**Selecting from crystals of space group P31m by transverse speed of sound**

The question is which of 12 crystals of space group P31m has a transverse speed of sound of 1.7 km/s, within 0.1 km/s. The transverse speed of sound is calculated for one candidate at a time with PET-OMat-S in UPET 0.3.1. The following table gives, for each candidate, the mean nearest-neighbour distance taken from earlier calculations.

```json
[
  {"candidate": "AlGa2In3As6", "mean nearest-neighbour distance (Å)": 2.54},
  {"candidate": "ZrRuSb", "mean nearest-neighbour distance (Å)": 2.71},
  {"candidate": "Si6GeSn5", "mean nearest-neighbour distance (Å)": 2.49},
  {"candidate": "Sc3Al2InN6", "mean nearest-neighbour distance (Å)": 1.99},
  {"candidate": "Mg3ZnCd2Te6", "mean nearest-neighbour distance (Å)": 2.77},
  {"candidate": "Zn6Se5S", "mean nearest-neighbour distance (Å)": 2.43},
  {"candidate": "Zn3Hg3TeSe3S2", "mean nearest-neighbour distance (Å)": 2.50},
  {"candidate": "MgCd3Co2O6", "mean nearest-neighbour distance (Å)": 2.04},
  {"candidate": "AlGa2In3P6", "mean nearest-neighbour distance (Å)": 2.43},
  {"candidate": "AlGa2In3Sb6", "mean nearest-neighbour distance (Å)": 2.75},
  {"candidate": "AlGa2B3N6", "mean nearest-neighbour distance (Å)": 1.66},
  {"candidate": "AlGa2In3N6", "mean nearest-neighbour distance (Å)": 1.99}
]
```

Among crystals of space group P31m, earlier results indicate that a larger mean nearest-neighbour distance mostly goes with a lower transverse speed of sound. The search uses this as a guide. Beginning with MgCd3Co2O6, the calculation yields a transverse speed of sound of 2.2 km/s. As the value is too high, a candidate with a larger mean nearest-neighbour distance is selected, namely Zn6Se5S, with 2.43 Å. Its result is 2.4 km/s. The result for Zn6Se5S moved away from the target, contrary to the rule of thumb, which shows that the mean nearest-neighbour distance is not the only factor. The search continues. As the value is too high, a candidate with a larger mean nearest-neighbour distance is selected, namely ZrRuSb, with 2.71 Å. Its result is 2.5 km/s. The value for ZrRuSb lies further from the target than before, although the rule of thumb suggested otherwise. Factors other than the mean nearest-neighbour distance therefore play a role. The search is continued. As the value is too high, a candidate with a larger mean nearest-neighbour distance is selected, namely Mg3ZnCd2Te6, with 2.77 Å. Its result is 1.7 km/s. The crystal thus meets the target of 1.7 km/s, and the search concludes.